The task was to find the pressure at which the change in volume per atom of MgGe2PbO5 (P3m1) reached −1.4 %, within 0.2 %. This was answered with calculations using rVV10 in the unnamed code. The available settings were 0.5, 1, 1.5 and 2 GPa, and no runs were made at other values.

The search began with a run at 2 GPa and a result of −4.9 %. The first result, obtained at the end of the available range, was too low. Only one direction was left to search, and 1.5 GPa was tried next. It gave −3.9 %. Drawing a straight line through the last two results gave about 0.25 GPa for the target. The run at 0.5 GPa, the nearest possible setting, gave −1.4 %. This was close enough to the target, and we stopped the search at that point.